The aim was to find the pressure at which the mean nearest-neighbour distance of KScPb2O6 (Amm2) reached 2.127 Å, within 0.003 Å. This was answered with PBEsol calculations in VASP. Runs were possible only at the following settings: 0, 4, 8 and 12 GPa.

The search began at 12 GPa, which gave 2.111 Å. The value so far was too low. Since pressure usually brings the atoms closer together, the next run used 4 GPa, which gave 2.149 Å. A linear estimate from the last two runs put the target at about 8.6 GPa. The run was made at 8 GPa, the nearest available, and gave 2.128 Å. This was within the tolerance, and the search ended after three runs.

The table below records every run in the order in which it was carried out.

| pressure (GPa) | mean nearest-neighbour distance (Å) |
|---|---|
| 12 | 2.111 |
| 4 | 2.149 |
| 8 | 2.128 |